Among 9 crystals of space group R-3m that contain sulfur, one with a density of 7.794 g/cm³, within 0.100 g/cm³, is sought. Candidates are calculated one at a time with PBEsol in VASP. Each candidate's mean atomic mass is known beforehand and listed below.

| candidate | mean atomic mass (u) |
|---|---|
| Cs2ZnS2O6 | 44.66 |
| YbPbS2 | 111.09 |
| NbInS4 | 55.99 |
| KScS2 | 37.04 |
| KLaS2 | 60.53 |
| Cu2SeS | 59.53 |
| Cd4SnS5 | 72.86 |
| InAuS2 | 93.98 |
| KYS2 | 48.03 |

In earlier results for crystals of space group R-3m that contain sulfur, the density is mostly higher where the mean atomic mass is higher. Candidates are chosen accordingly.

1. The search starts with Cd4SnS5, whose density comes out as 5.912 g/cm³.
2. Too low. Next is InAuS2, whose mean atomic mass is higher at 93.98 u, giving 6.645 g/cm³.
3. To bring the value up, YbPbS2 with a higher mean atomic mass (111.09 u) is calculated next: 7.798 g/cm³.

The value falls inside the tolerance, so the search stops with this crystal.